The surface energy across films with (010) faces and how to locate a target value

Among 17 films with (010) faces, we look for a surface energy of 2.10 J/m², within 0.08 J/m². The surface energy of each candidate is calculated in turn, with r2SCAN in VASP. The following table gives the mean nearest-neighbour distance for each candidate, as obtained in earlier calculations.

| candidate | crystal structure | film | mean nearest-neighbour distance (Å) |
|---|---|---|---|
| AlIn2As2P(010) | Imm2 | 6.2 Å | 2.520 |
| HfTiO4(010) | P2_12_12 | 10.1 Å | 1.895 |
| Ag2PdO2(010) | Immm | 9.1 Å | 2.143 |
| Ga2InSb3(010) | Imm2 | 6.7 Å | 2.685 |
| Ga4Sb3As(010) | Cm | 6.4 Å | 2.550 |
| Hf3Ti2C5(010) | Immm | 6.8 Å | 2.206 |
| Ge2SnN4(010) | P2_1/m | 4.8 Å | 1.829 |
| GaIn2Sb3(010) | Imm2 | 6.8 Å | 2.748 |
| MgPbS2(010) | Pmmn | 8.5 Å | 2.655 |
| Cu2SnS3(010) | Cc | 11.6 Å | 2.291 |
| CoNiSiGe(010) | Pmc2_1 | 11.6 Å | 2.263 |
| Hf4CN(010) | Cmmm | 7.5 Å | 2.219 |
| ScOF(010) | P2_1/c | 10.2 Å | 2.030 |
| ZnCdHgTe3(010) | Imm2 | 9.0 Å | 2.706 |
| NiPdSiGe(010) | Pmc2_1 | 5.9 Å | 2.342 |
| ZrNb2CN2(010) | Immm | 9.0 Å | 2.186 |
| AlIn2Sb3(010) | Imm2 | 6.8 Å | 2.753 |

The search is guided by a trend seen in earlier results for films with (010) faces, where a larger mean nearest-neighbour distance mostly goes with a lower surface energy. We begin with MgPbS2(010), which gives 0.27 J/m². Since we are below the target, we move to a smaller mean nearest-neighbour distance. The candidate is HfTiO4(010) (1.895 Å), and it gives 1.42 J/m². The result is below the target, so the next candidate should have a smaller mean nearest-neighbour distance. We take Ge2SnN4(010), whose mean nearest-neighbour distance is 1.829 Å, and get 2.05 J/m². This result agrees with 2.10 J/m² within the tolerance, and the search ends with this crystal after three runs.